Finding the biaxial strain in its plane at which BiSbSe3 (single layer) reaches a target film height

To find the biaxial strain in its plane at which the film height of BiSbSe3 (single layer) is 6.653 Å, within 0.010 Å, I ran a series of calculations with r2SCAN in VASP. I should add that I can only run the calculations at 0, +1, +2 and +4 % and at nothing in between.

To begin with I tried 0 %, which gave 6.933 Å. Since the starting run sat at the extreme end of the range and its result was already too high, the search could only move the other way. I tried +2 % next and got 6.792 Å.

A linear estimate from the last two runs gives roughly +4.0 %, and since +4 % is the nearest available setting, I ran that and obtained 6.648 Å. Since this lies within the tolerance, the search was complete after three runs.